At which biaxial strain in the (001) plane does the lattice thermal conductivity at 300 K of GeO2 (rutile) come to 34.9 W/(m K), within 0.8 W/(m K)? Calculations with PET-OMAD-S in UPET answer the question. Runs exist only at the following settings: -1.6, -0.8, 0, +0.8 and +1.6 %.

We start at -1.6 % and obtain 45.3 W/(m K). A value that is too high at the outermost setting leaves only one direction open. The search therefore tries 0 % next and obtains 40.3 W/(m K). From a linear estimate through the last two points, the target lies near +1.73 %. We take +1.6 %, the nearest setting, and get 32.8 W/(m K). A linear estimate from the last two runs puts the target near +1.15 %. We run at +0.8 %, the closest setting available, and obtain 36.6 W/(m K). The search ends without a match. The target of 34.9 W/(m K) lies between the results for the neighbouring settings +0.8 % and +1.6 %, yet both miss the tolerance. Of the two, +0.8 % comes closest with 36.6 W/(m K). Linear interpolation puts the target at roughly +1.16 %.